# Search over share of Nb replaced by Zn for a set density of states near the Fermi level in NbN (WC type)

The question is at what share of Nb replaced by Zn the density of states near the Fermi level of NbN (WC type) reaches 0.43 states/eV per atom, to within 0.01 states/eV per atom. It is answered by calculations with LDA in the unnamed code. Worth bearing in mind that runs are limited to 0, 5.56, 12.5 and 25 %.

At 12.5 % the calculation returns 0.41 states/eV per atom. Too low so far. A second run at 0 % is needed to see which way to move. Result: 0.16 states/eV per atom. Moving that way took us away from the target. At 25 %, on the other side, the result is 0.43 states/eV per atom. This meets the target of 0.43 states/eV per atom to within the tolerance, and the search ends.